Searching crystals of space group P4/mmm for a wanted effective hole mass

Among 9 crystals of space group P4/mmm, which one reaches an effective hole mass of 0.07 mₑ, to within 0.01 mₑ? Candidates are calculated one by one with PBEsol in GPAW. The minimum direct gap of each candidate is known from earlier calculations and is listed below.

| candidate | minimum direct gap (eV) |
|---|---|
| Rb2SnPbF6 | 1.871 |
| Rb2CdPbF6 | 3.329 |
| Ag4Cl3F | 1.885 |
| Tl2SnPbI6 | 0.405 |
| Rb2CdPbBr6 | 1.791 |
| CsGeI2F | 0.511 |
| Rb2CdPbCl6 | 2.250 |
| CsNaPb2I6 | 1.160 |
| Tl2IBr | 1.423 |

For crystals of space group P4/mmm, those whose minimum direct gap is larger have mostly had an effective hole mass that is larger as well, according to earlier results. That guides which candidate comes next. The first candidate is Rb2SnPbF6, and its effective hole mass comes out as 0.26 mₑ. That is too high, so the next candidate should have a smaller minimum direct gap: CsNaPb2I6, with 1.160 eV. It gives 0.12 mₑ. Too high, so I pick CsGeI2F, whose minimum direct gap is smaller at 0.511 eV. Its result is 0.07 mₑ. The search is complete after three runs, since this crystal is the one that was looked for.